**Searching crystals that contain gallium for a target mean nearest-neighbour distance**

Which of 11 crystals that contain gallium has a mean nearest-neighbour distance of 1.93 Å, within 0.03 Å? Each candidate is calculated in turn. The calculations use PET-MAD-S 1.6+D3(BJ) in UPET. The mean atomic mass needs no calculation here. The known values are listed below.

```
candidate     structure  mean atomic mass (u)
Ga3InSb4          P-43m                 101.4
YAl6GaIn4N12         P1                  39.5
Al2GaInSe6           Cm                  71.2
Ga6Sb2As3P         Pmm2                  76.5
Al3GaO6              Cm                  24.7
GaInAg2S4           I-4                  66.1
YAlGaN3              Cm                  37.9
YSc3Ga2N6          Pmm2                  37.3
GaInSe2           P-3m1                  85.6
AlGa4Sb5            I-4                  91.5
AlGa2Sb3           P3m1                  88.6
```

Among crystals that contain gallium, a higher mean atomic mass mostly goes with a larger mean nearest-neighbour distance. Earlier results show this. The choice of candidate follows from it.

First candidate: GaInSe2. The calculation gives 2.56 Å.

That is too high. The next candidate has a lower mean atomic mass. It is YAlGaN3, with a mean atomic mass of 37.9 u. It gives 1.96 Å.

That is the crystal looked for. No further candidates are needed.